For TaNbP2 (Imm2), the question is which biaxial strain in the (010) plane brings the density to 9.070 g/cm³, within 0.020 g/cm³. Runs with PBEsol in SIESTA settle it. For this question the available settings are -3, -2, -1 and 0 %, and the answer must be drawn from among them.

We begin at -3 % and obtain 9.276 g/cm³.

It helps here to recall that stretching a crystal usually lowers its density. The value obtained so far is too high, so the next run uses -1 %, on the side this indicates, and yields 9.074 g/cm³.

The target of 9.070 g/cm³ is thus met within the tolerance, and the search ends.